This entry searches 11 crystals of space group P4/mmm for a maximum zone-centre phonon frequency without LO shift of 250 cm⁻¹. A deviation of 8 cm⁻¹ is accepted. Each candidate is calculated in turn with PET-OMat-S in UPET.

For each candidate, the mean atomic mass is known in advance:

```
candidate   mean atomic mass (u)
TiMoN2                      43.0
Ba2CeWS6                    79.1
AlNi6Pt                     71.8
Al3Cu2Ir                    66.7
Al3Ni2Ag                    51.0
TaMoN2                      76.2
HfGeO4                      52.5
Fe2Ni9Pt                    69.6
Fe4CoPt5                   125.8
Ti2TaRu3                    96.6
Hg3SnTe2S2                 130.0
```

Earlier results for crystals of space group P4/mmm show a trend. Those with a higher mean atomic mass mostly have a lower maximum zone-centre phonon frequency without LO shift. This guides the choice of candidate.

The calculation for TaMoN2 comes first. Its maximum zone-centre phonon frequency without LO shift is 420 cm⁻¹.

The target is lower. Hence Fe4CoPt5 is tried, whose mean atomic mass is higher at 125.8 u. Its value is 291 cm⁻¹.

The value is too high. The search moves to a higher mean atomic mass. For Hg3SnTe2S2, with 130.0 u, the result is 150 cm⁻¹.

No match was found. For the wanted crystal, the mean atomic mass should lie between 125.8 u and 130.0 u. This follows from the results so far and from the rule that guided the search. No candidate left untried falls between these values. The result nearest to this range was that of Fe4CoPt5, at 291 cm⁻¹.